Looking for the right change in volume per atom among point defects in crystals that contain zirconium

Which of 9 point defects in crystals that contain zirconium has a change in volume per atom of 1.441 %, within 0.090 %? To find out, we calculate the change in volume per atom with rev-vdW-DF2 in VASP, one candidate at a time.

Earlier calculations already give the distance to the site's neighbours of each candidate, as listed below.

```
candidate   crystal structure                                             defect  mean distance to neighbours (Å)
ZrTi2S6                 P-3m1                                           4.17% Br                             2.75
ZrSnS4                   P2/m                         Se-doped, cell of 24 atoms                             2.73
Zr2Se3S                  P3m1                         Br-doped, cell of 24 atoms                             2.80
ZrHfTa2Se8               P2/m                                           12.5% As                             2.63
ZrPtSe2S2                P3m1                         Br-doped, cell of 24 atoms                             2.80
ZrHf4S10                 C2/m                                              5% As                             2.69
ZrCl3                P6_3/mcm   25% Hf, +1.6% biaxial strain in the (0001) plane                             2.51
Zr2Te3Se                 P3m1  16.7% I, −0.5% biaxial strain in the (0001) plane                             2.99
ZrSnSe3S                 P3m1                         Al-doped, cell of 24 atoms                             2.60
```

Among point defects in crystals that contain zirconium, a larger distance to the site's neighbours has mostly gone together with a larger change in volume per atom in earlier results. That helps decide which candidate to try.

1. The first candidate is ZrHf4S10 with 5% As, with a change in volume per atom of −0.577 %.
2. Since the value falls short, we look for a larger distance to the site's neighbours and choose Zr2Te3Se with 16.7% I, with 2.99 Å. Its result is 1.460 %.

So this is the crystal we set out to find, and it took two runs to get there.